The question here is at which biaxial strain in the (001) plane the minimum direct gap of ZrTiZn2O6 (C2/m) reaches 2.66 eV, to within 0.01 eV. We answer it with PBEsol calculations in SIESTA. Structures were not relaxed in these runs but taken from a prior relaxation with PBE. We can run calculations at -2, -1, 0, +1 and +2 % and at no other settings.

At 0 %, the first value obtained is 2.59 eV. That is too low, and a single run does not show which way to go, so a second run is made at +1 %. It gives 2.63 eV. The linear estimate based on the last two results is about +1.8 %, so the next run is at +2 %, the nearest available setting. It gives 2.66 eV. That is close enough to the target of 2.66 eV, and the search stops after three runs.